This search looked among 9 films with (100) faces for one with a work function of 3.78 eV, within 0.04 eV. Candidates were calculated one after another using PBE in GPAW 26.7.0. Before the search, the mean nearest-neighbour distance of each candidate was already known from earlier calculations:

| candidate | crystal structure | film | mean nearest-neighbour distance (Å) |
|---|---|---|---|
| Si2Ge2SnC(100) | Imm2 | 5.8 Å | 2.1123 |
| HfSi(100) | Pnma | 6.9 Å | 2.5474 |
| CaCo2P2(100) | I4/mmm | 3.9 Å | 2.2272 |
| Co3PdGe4(100) | C2/m | 17.3 Å | 2.4110 |
| Ga3Co(100) | P4_2/mnm | 6.3 Å | 2.3963 |
| PdIrGe(100) | P4/nmm | 9.7 Å | 2.4663 |
| TaWSi4(100) | C2/m | 12.0 Å | 2.5927 |
| ZrGa3(100) | I4/mmm | 3.9 Å | 2.6705 |
| Li9Al4(100) | P-1 | 13.0 Å | 2.7002 |

For films with (100) faces, earlier results indicated that the work function is mostly smaller where the mean nearest-neighbour distance is larger. This was used to pick candidates.

Co3PdGe4(100) was taken as the first candidate. Its work function was 4.57 eV.

The value exceeded the target, so the search moved to a larger mean nearest-neighbour distance, taking ZrGa3(100) (2.6705 Å). It gave 3.87 eV.

The result was above the target, and the next candidate was chosen with a larger mean nearest-neighbour distance. This was Li9Al4(100) (2.7002 Å), which gave 3.68 eV.

The search ended without a match. Based on the results obtained and the rule that guided the search, the wanted crystal was expected to have a mean nearest-neighbour distance between 2.6705 Å and 2.7002 Å, but none of the untried candidates fell in that range. The closest result was that of ZrGa3(100), at 3.87 eV.